### Target strain normal to the plane for ZrSe2 (R-3m): search over the biaxial strain in the (0001) plane

It is to be determined at which biaxial strain in the (0001) plane a strain normal to the plane of -0.432 % ± 0.080 % is obtained for ZrSe2 (R-3m). r2SCAN+D3(BJ) calculations are run in VASP for this. Runs may be carried out at -1.5, -0.75, +0.75 and +1.5 %, and at no other settings.

At -0.75 %, a value of 0.404 % is found in the first run. Because a crystal that is stretched in a plane usually gets thinner across it, a value that is too high indicates on which side the next setting should lie. The setting +1.5 % was taken and yielded -0.841 %. Linear estimation from the last two runs points to about +0.76 %, so +0.75 % is used as the nearest setting. This yields -0.412 %. Since the tolerance is satisfied, the search stops at this point, after three runs.